The question is which biaxial strain in the (100) plane brings the density of CsAuBr2Cl (Cm) to 5.458 g/cm³ within 0.010 g/cm³. I calculate this with PBEsol in GPAW 26.7.0. My calculations cover -2, -1, 0, +1 and +2 % and nothing else.

Starting at +2 %, I get 5.364 g/cm³. So far the result is too low, and stretching a crystal usually lowers its density. I therefore tried 0 % next and got 5.477 g/cm³. The target lies between the results at 0 % and +2 %, so I try +1 %, which lies between them. It gives 5.422 g/cm³. I could not find a setting within the tolerance. 0 % and +1 % are adjacent settings whose results bracket 5.458 g/cm³, yet both miss it. 0 % comes closest, at 5.477 g/cm³. Interpolating linearly between them puts the target at about +0.3 %.

For reference, here are all of these runs in the order in which I carried them out.

<table>
<tr><th>strain (%)</th><th>density (g/cm³)</th></tr>
<tr><td>2</td><td>5.364</td></tr>
<tr><td>0</td><td>5.477</td></tr>
<tr><td>1</td><td>5.422</td></tr>
</table>